The pressure at which the mean nearest-neighbour distance of ZrHfCrN3 (Imm2) attains 1.996 Å, within 0.001 Å, was located by means of SevenNet-l3i5 calculations in SevenNet 0.13.0. Runs are available at 0, 2, 4, 6 and 8 GPa and at no other settings.

An initial calculation at 4 GPa returned 1.992 Å. The next setting, 0 GPa, was selected on physical grounds: the value so far was too low, and pressure usually brings the atoms closer together. This run gave 2.000 Å. From a linear estimate through the last two runs, the target should be reached at roughly 2.0 GPa. At 2 GPa, the closest accessible setting, the value was 1.996 Å. With this value inside the tolerance, the search was concluded.